Which of these 9 crystals that contain silver has a density of states near the Fermi level of 0.284 states/eV per atom, within 0.005 states/eV per atom? To find out, we calculate the density of states near the Fermi level candidate by candidate, with PBE in ABINIT. We take the crystal structures as relaxed earlier with PBEsol. The following table shows the mean atomic mass for all candidates, taken as known.

```
candidate          mean atomic mass (u)
Li2TaAgO4 (P-6m2)                  45.8
AlCuAg (P3m1)                      66.1
AlAg2Pt2As (P4mm)                 118.0
LiAg2Sn (Heusler)                  85.3
ZnAg (R-3m)                        86.6
Li2NbAgO4 (P-6m2)                  34.8
AgPbB (P6_3/mmc)                  108.6
CdAg2 (I4/mmm)                    109.4
AgGeB (P6_3/mmc)                   63.8
```

Among crystals that contain silver, a higher mean atomic mass has mostly gone together with a higher density of states near the Fermi level in earlier results. This helps us decide which candidate to try next.

We start the search with LiAg2Sn and obtain 0.228 states/eV per atom. This is too low, so we turn to a crystal with a higher mean atomic mass: AgPbB, whose mean atomic mass is 108.6 u. It gives 0.215 states/eV per atom. This result for AgPbB lies further from the target, which the rule of thumb did not predict. So the mean atomic mass is only part of the picture, and we carry on. We are below the target, and a crystal with a higher mean atomic mass comes next: AlAg2Pt2As, at 118.0 u. Its result is 0.544 states/eV per atom. A linear estimate gives a mean atomic mass of about 110.6 u. Among the remaining candidates, CdAg2 comes closest at 109.4 u. It gives 0.283 states/eV per atom. The result lies within the tolerance, which makes this the crystal sought. No further candidates need to be checked.